## Searching crystals that contain tin for a given band gap

Among 12 crystals that contain tin, we seek a band gap of 0.892 eV, allowing a deviation of 0.090 eV. Calculations with LDA in ABINIT proceed one candidate at a time. We take the crystal structures from relaxations carried out beforehand with PBEsol. The table below gives the known mean atomic mass of each candidate.

```
candidate      structure  mean atomic mass (u)
KInSn       half-Heusler                    91
CsRbSnCl6          F-43m                    61
HfTiSn2O6         P4/mmm                    56
SnO2            P4_2/nmc                    50
Rb2Sn2O3            R-3m                    65
SnSiO4              Cmmm                    35
Si3Ge2SnN8            C2                    33
SnC            rock salt                    65
SnP            rock salt                    75
TiPtSn      half-Heusler                   121
Zr3Sn3N8            R-3m                    53
GeSn            wurtzite                    96
```

The choice of the next candidate follows a trend seen in earlier results for crystals that contain tin: a higher mean atomic mass mostly comes with a smaller band gap.

For KInSn, our first candidate, the calculation yields 0.000 eV.

We are below the target and move to Rb2Sn2O3, whose mean atomic mass of 65 u is lower. This gives 0.953 eV.

This is the crystal the search looks for, and the search ends after two runs.